Target: a lattice parameter a of 7.4828 Å for Co3RuSi8 (Cmmm), within 0.0070 Å. Setting: pressure. Method: r2SCAN in VASP. Runs can be done only at 0, 4, 8 and 12 GPa, and at no other settings.

First up is 0 GPa, giving 7.5728 Å. The current value is too high. It is known that pressure usually shortens the lattice parameters, so 8 GPa is the sensible next setting. It gives 7.4797 Å. This result is within tolerance, and the search is done. To hit 7.4828 Å exactly, interpolation between the runs suggests about 7.73 GPa.